Finding the biaxial strain in the (0001) plane that gives TiPBr (P3m1) a target band gap

The aim of this search is to find the biaxial strain in the (0001) plane at which the band gap of TiPBr (P3m1) reaches 1.67 eV, within 0.01 eV. Each run is an HSE06 calculation in Quantum ESPRESSO 7.5. Before these calculations, the structures had been relaxed with a different method, PBE+D3(BJ). Calculations are possible at -1.5, -1, -0.5 and 0 %. Settings in between these values are not covered.

A first run is made at 0 %. It gives 1.85 eV. The first run used the setting at one end of the available range, and its result was too high. Only settings on one side of it remain, so the next run uses -1 %, which gives 1.70 eV.

The direction was right, and the next run goes further along it, to -1.5 %. The result there is 1.67 eV. This value matches 1.67 eV within the tolerance, which ends the search.

Each run mentioned above is summarised in the table that follows, in the order it was made.

<table>
<tr><th>strain (%)</th><th>band gap (eV)</th></tr>
<tr><td>0</td><td>1.85</td></tr>
<tr><td>-1</td><td>1.70</td></tr>
<tr><td>-1.5</td><td>1.67</td></tr>
</table>